The goal is a volume per atom of 13.40 Å³ for V3As (Pm-3n), within 0.01 Å³, by adjusting the biaxial strain in the (110) plane. The runs below were done with PBE in the unnamed plane-wave code. Only the following settings can be run: 0, +0.5, +1 and +1.5 %.

The first run, at +1.5 %, gives 13.49 Å³. So far the result is too high, and because stretching a crystal usually gives it more volume, the search moves to +0.5 %. That run gives 13.31 Å³. From a straight line through the two most recent results, the target should be at about +1.00 %. The run at +1 %, as close as possible to that, gives 13.40 Å³. That counts as a match for the target, and the search is finished after three runs.